Determination of the biaxial strain in the (001) plane at which LaTaPb2O6 (C2/m) attains a specified volume per atom

Calculations with MACE-MPA-0, carried out in MACE 0.3.16, were used to determine the biaxial strain in the (001) plane at which the volume per atom of LaTaPb2O6 (C2/m) equals 16.1 Å³ within 0.1 Å³. Calculations are available only at the following settings: -3, -1.5, 0, +1.5 and +3 %.

Starting at -3 %, the value obtained is 15.5 Å³. As stretching a crystal usually gives it more volume, and the value obtained so far was too low, the search continued with -1.5 %. The result was 15.7 Å³. A linear estimate from the last two results places the target near +1.5 %. The closest setting, +1.5 %, gives 15.9 Å³. On a straight line through the last two results, the target lies at approximately +4.5 %. At +3 %, the closest available setting, the value is 16.1 Å³. The result is close enough to 16.1 Å³, so no further runs are needed. The search took four runs.